Calculations with PBE in SIESTA 5.4.2, made for one candidate at a time, are used to identify which of 14 crystals that contain indium has a band gap of 2.174 eV, within 0.100 eV. For the relaxation of the structures, which was done first, LDA was used. The mean atomic mass is already known for every candidate and is listed below.

\begin{tabular}{lrr}
\hline
candidate & structure & mean atomic mass (u) \\
\hline
La2GaInO6 & R-3 & 55.84 \\
InMo3Se3 & P6\_3/m & 91.37 \\
In4Sb2AsP & Ama2 & 101.09 \\
ScGaInN3 & C2/m & 45.25 \\
In4Bi3P & Amm2 & 139.65 \\
AlIn4As2P3 & R3m & 72.90 \\
TaNbIn2O8 & I-4m2 & 52.62 \\
In4As3N & Pmm2 & 87.26 \\
TiInO3 & R3c & 42.14 \\
InP & wurtzite & 72.90 \\
Al4InSbAs4 & Imm2 & 64.42 \\
AlInSbAs & P3m1 & 84.62 \\
ScInO3 & P3m1 & 41.55 \\
InAg6Sn & P4/mmm & 110.09 \\
\hline
\end{tabular}

Guided by earlier results for crystals that contain indium, in which a higher mean atomic mass mostly came with a smaller band gap, the search picks its candidates accordingly.

1. The search starts with In4Bi3P, whose band gap is found to be 0.000 eV.
2. This is too low, so a crystal with a lower mean atomic mass comes next: In4As3N, whose mean atomic mass is 87.26 u. It gives 0.000 eV.
3. Because the last result is too low, TiInO3 is chosen next for its lower mean atomic mass, 42.14 u. It yields 0.000 eV.
4. Too low a result leads to ScInO3, a candidate with a lower mean atomic mass (41.55 u). The calculation gives 2.375 eV.

The search ended without a match. Based on the results gathered and the rule that guided the search, the wanted crystal was expected to have a mean atomic mass between 41.55 u and 42.14 u, yet none of the untried candidates fell within that range. The closest result was that of ScInO3, at 2.375 eV.